For Zn4CdTe5 (I-4m2), find the pressure that gives a volume per atom of 27.488 Å³, within 0.200 Å³. Method PET-OMat-S, program UPET. Settings other than 0, 2, 4 and 6 GPa cannot be run.

First run at 0 GPa: 30.845 Å³. Because pressure lowers the volume per atom and the current value is too high, 4 GPa is tried next. It gives 28.426 Å³. The last two points, joined by a straight line, give about 5.6 GPa. Closest available is 6 GPa, giving 27.538 Å³. This lies within tolerance. No further runs are needed.